## Selection by longitudinal speed of sound among crystals of three elements

The longitudinal speed of sound of 15 crystals of three elements is computed candidate by candidate at the PBEsol level in the unnamed code until a value of 6.59 km/s within 0.10 km/s is obtained.

Below, the candidates are given with the mean nearest-neighbour distance known from earlier calculations.

```
candidate  structure  mean nearest-neighbour distance (Å)
MgCdO2          R-3m                               2.1904
Ac2ZnPb      Heusler                               3.4521
Ga2Ni9Ge       P-3m1                               2.4886
ScInCu      P6_3/mmc                               2.7354
TaNbW2       Heusler                               2.7766
BaCaO4        P2_1/c                               1.7965
TaMo2N3          R32                               2.1787
MgVS2           C2/m                               2.4934
Al2AsP           R3m                               2.3918
Sn2As2O7       Fd-3m                               2.0886
Ti3Co4Rh        R-3m                               2.3825
ScInN2          Imma                               2.2534
Si2GeN4           Pm                               1.7489
Hf2AlN      P6_3/mmc                               2.3988
Ta2NbC3        P-3m1                               2.2152
```

For crystals of three elements, it is known from earlier results that the longitudinal speed of sound is mostly lower where the mean nearest-neighbour distance is larger. This relation is applied when candidates are chosen.

Calculation of the first candidate, Hf2AlN, gives 5.44 km/s. The result lies below the target, and the next candidate is therefore Sn2As2O7, whose mean nearest-neighbour distance is smaller at 2.0886 Å. A value of 6.61 km/s is obtained. The target of 6.59 km/s is thus met by this crystal, and no further candidates were examined.